I am looking for the share of Mg replaced by Ca at which the longitudinal speed of sound of Mg2Ge (antifluorite) comes to 5.30 km/s (within 0.04 km/s), using PET-OMAD-S in UPET. My runs are restricted to 0, 12.5, 50, 75 and 100 %.

My first calculation was at 0 %. The result is 5.53 km/s.

Since the first value, taken at one end of the available settings, was too high, the remaining candidates all lie on a single side. Next comes 12.5 %, and it gives 5.38 km/s.

The result is still short of the target, so I went further, to 50 %. The result there is 5.20 km/s.

Neither 12.5 % nor 50 % gives a result within the tolerance, although they are neighbouring settings and the target of 5.30 km/s lies between their results. The nearest I can get is 12.5 %, with 5.38 km/s. By a straight line between the two results, the target would be reached at about 29 %.

The following table gathers the runs discussed above, listed in the sequence in which I performed them.

```
share replaced (%)  longitudinal speed of sound (km/s)
0                                                 5.53
12.5                                              5.38
50                                                5.20
```